## Screening crystals that contain iridium by volume per atom

Our aim was to identify, among 11 crystals that contain iridium, a crystal with a volume per atom of 14.799 Å³ to within 0.200 Å³. Each candidate's volume per atom was calculated in turn with PBE in VASP. The mean atomic mass of every candidate is already known and is listed in the table below.

```
candidate            mean atomic mass (u)
Ga3Ir4Si (Im-3m)                   125.77
Al3Ir (C2/m)                        68.29
IrMo (R-3m)                        144.09
MnCrIr2B2 (Amm2)                    85.50
Ho2Mn15Ir2 (R-3m)                   80.97
ZrIr2 (cubic Laves)                158.55
Al2CoIr (Heusler)                   76.28
PtRhIr2 (P4mm)                     170.61
IrTe2 (Pa-3)                       149.14
FeNi2Ir (Pmm2)                      91.36
Ni2IrSi6 (I4/mmm)                   53.12
```

For crystals that contain iridium, previous results indicate that the volume per atom tends to be larger where the mean atomic mass is higher, and the choice of the next candidate followed this trend.

The first candidate was IrTe2, whose volume per atom came out as 23.317 Å³. The result was too high. We therefore chose a candidate with a lower mean atomic mass, Ni2IrSi6 with 53.12 u, and obtained 14.103 Å³. The last two results, joined by a straight line, suggest a mean atomic mass of about 60.37 u. The nearest remaining candidate is Al3Ir (68.29 u), for which we found 14.817 Å³. That matches the target of 14.799 Å³, and the search was complete.